## Finding the pressure that gives VB2 (P6/mmm) the wanted Drude plasma energy

We look for the pressure that gives VB2 (P6/mmm) a Drude plasma energy of 6.43 eV, within 0.01 eV, using r2SCAN calculations in the unnamed plane-wave code. You may choose from 0, 5, 10 and 15 GPa, and no other settings are possible.

We start at 0 GPa and obtain 6.15 eV. Since the starting setting was an extreme one and its result came out too low, the search can only move in one direction. Trying 5 GPa gives 6.25 eV. A straight line through the last two runs reaches the target at about 14.0 GPa. The nearest available setting is 15 GPa, which gives 6.43 eV. With this, the result is within the tolerance and we stop after three runs.